**Adjustment of strain along [001] under uniaxial stress toward a set volume per atom for FeSi (P2_13)**

At which strain along [001] under uniaxial stress does the volume per atom of FeSi (P2_13) come to 10.994 Å³, within 0.004 Å³? This was answered with CHGNet 0.3.0 calculations in the chgnet package. Runs were possible only at 0, +0.8, +1.6 and +2.4 %.

The first run, at +0.8 %, gave 10.965 Å³. The last value came out too low. As stretching a crystal usually gives it more volume, the appropriate side was clear, and +1.6 % produced 10.996 Å³. This was close enough to 10.994 Å³ to end the search. In total it took two runs.